To find out at which share of Ni replaced by Pt the formation energy of Ni4Si3Ge (Pm) equals -0.49 eV/atom within 0.01 eV/atom, a series of PBE runs was made in the unnamed plane-wave code. Keep in mind that results exist only at 0, 25, 50, 75 and 100 %.

We start at 0 %, which gives -0.45 eV/atom. An extreme setting was tried first. The value there is too high. Only one direction is left open. Setting 50 % is run next. It yields -0.52 eV/atom. Going by a straight line through the last two runs, the target should be at about 29 %. Running at the nearest setting, 25 %, gives -0.49 eV/atom. This is close enough to the target of -0.49 eV/atom, and the search ends after three runs.